Which of 11 crystals that contain oxygen has a refractive index of 2.117, to within 0.010? We calculate the refractive index for one candidate at a time, using LDA in VASP. Note for beginners: the structures were not relaxed with the same method. That step was done beforehand with r2SCAN. Earlier calculations provide the following values of the minimum direct gap for the candidates.

| candidate | structure | minimum direct gap (eV) |
|---|---|---|
| CaGaAsO | P6_3mc | 1.50 |
| Ba2TaAsO6 | Fm-3m | 2.28 |
| HfSnO4 | Pnc2 | 3.00 |
| Sr3HfTiO7 | I4mm | 2.05 |
| ZnGeO3 | R3c | 1.82 |
| Hf3SiO8 | Immm | 2.55 |
| LaCuO2 | P6_3/mmc | 2.46 |
| Ba2TaBiO6 | C2/m | 2.44 |
| K2TaNbO6 | Fm-3m | 1.69 |
| ScIn3O6 | R3 | 2.24 |
| LiLaO2 | P6_3/mmc | 3.28 |

Among crystals that contain oxygen, a larger minimum direct gap has mostly gone with a lower refractive index in earlier results, and this helps us decide what to try next. We begin with K2TaNbO6, which gives a refractive index of 2.486. Too high. Following the rule of thumb, we move to a larger minimum direct gap and try Hf3SiO8 (2.55 eV), which gives 2.159. Since the value is too high, we look for a larger minimum direct gap. HfSnO4 has 3.00 eV, and its result is 2.131. Using a linear estimate from the last two results, the target should lie at a minimum direct gap of about 3.22 eV. The nearest candidate left is LiLaO2, at 3.28 eV, which gives 1.890. It is worth pausing to see why we stop here. The guiding rule, together with what we have calculated, tells us that minimum direct gap ought to lie between 3.00 eV and 3.28 eV. When we check the remaining candidates, none of them does. The best result we obtained was for HfSnO4, at 2.131, after four runs in all.